For TiSi2GeO8 (P3m1), we search for the pressure that brings the effective hole mass to 1.802 mₑ. A result within 0.007 mₑ counts as a match. The method is LDA, and the program is SIESTA 5.4.2. The runs are limited to 0, 5, 10, 15 and 20 GPa.

We begin with a run at 20 GPa. It gives 1.642 mₑ. The search started at one end of the range, and the result was too low. That leaves only the settings on one side. I chose 15 GPa for the next run. The result was 1.691 mₑ. From the last two runs, a straight line puts the target near 3.7 GPa. We use 5 GPa, which is nearest. This gives 1.786 mₑ. The direction was right, but the step was too small. A run at 0 GPa, further along, gives 1.820 mₑ. Between 0 GPa and 5 GPa there is no other setting. The target of 1.802 mₑ lies between their results, but neither is within the tolerance. The closest is 5 GPa, with 1.786 mₑ. A linear estimate gives about 2.6 GPa.